Using PBEsol in VASP, we calculate the band gap of 11 crystals of space group P1 one after another until one reaches 1.43 eV within 0.10 eV.

The following table gives the volume per atom of each candidate as obtained in earlier calculations.

| candidate | volume per atom (Å³) |
|---|---|
| ZnCd5W2N8 | 14.60 |
| Si11GeN16 | 10.67 |
| AlGa3In2Sb3As3 | 27.50 |
| Na8GeSnO6 | 15.98 |
| Li4AlGa3O8 | 10.62 |
| ScInSiGeO7 | 12.24 |
| Al4Cu4TeSe3S4 | 20.25 |
| Al5Ga3As8 | 22.84 |
| Al2Ga4AsP5 | 20.60 |
| Al6GaInAs8 | 23.49 |
| SiSeS | 23.61 |

In earlier results for crystals of space group P1, the band gap is mostly smaller where the volume per atom is larger. This guides which candidate we examine next.

Starting with AlGa3In2Sb3As3, we find a band gap of 0.00 eV.

To bring the value up, we select Al2Ga4AsP5, whose volume per atom of 20.60 Å³ is smaller, and obtain 1.43 eV.

The result identifies this crystal as the one sought.